This page tracks a search for the strain along [1-100] under uniaxial stress that brings the volume per atom of HgSe (P3_221) to 27.59 Å³ within 0.02 Å³, with each run done in the unnamed code at the r2SCAN level. The calculations can only be carried out at -2.25, -1.5, -0.75 and 0 %, so the answer has to come from among these settings.

A first run at 0 % comes out at 27.84 Å³. Our current value is too high. Physics points the way here: stretching a crystal usually gives it more volume. Following that, we moved to -0.75 % and obtained 27.74 Å³. The change was in the right direction but not large enough, so the next run at -2.25 % goes further and gives 27.55 Å³. Because the runs at -2.25 % and -0.75 % lie on either side of the target, we run at -1.5 % next and obtain 27.65 Å³. The target of 27.59 Å³ lies between the results for -2.25 % and -1.5 %, two neighbouring settings, and neither is close enough to count. The search therefore ends with -2.25 % as the closest setting, at 27.55 Å³. Linear interpolation between the two results suggests the target would be reached at about -1.95 %.

Below, each run mentioned in the text appears once, in the same order as it was made.

<table>
<tr><th>strain (%)</th><th>volume per atom (Å³)</th></tr>
<tr><td>0</td><td>27.84</td></tr>
<tr><td>-0.75</td><td>27.74</td></tr>
<tr><td>-2.25</td><td>27.55</td></tr>
<tr><td>-1.5</td><td>27.65</td></tr>
</table>